# Finding the pressure that gives Al3Ni9C (P4/mmm) a chosen lattice parameter c

My aim was to find the pressure for which the lattice parameter c of Al3Ni9C (P4/mmm) comes to 10.35 Å with an accuracy of 0.01 Å. I did this with PBE in Quantum ESPRESSO 7.5. My calculations are limited to the settings 0, 3, 6 and 9 GPa.

My first run, at 0 GPa, gave 10.54 Å. The value so far was too high. Since pressure usually shortens the lattice parameters, I moved to 6 GPa, which gave 10.40 Å. From a linear estimate based on the last two runs, the target should be at about 8.1 GPa. I ran the closest available setting, 9 GPa, and got 10.35 Å. That is close enough to the target of 10.35 Å, and the search ended after three runs.

The runs I made, listed in the same order as I did them, are shown in this table.

| pressure (GPa) | c (Å) |
|---|---|
| 0 | 10.54 |
| 6 | 10.40 |
| 9 | 10.35 |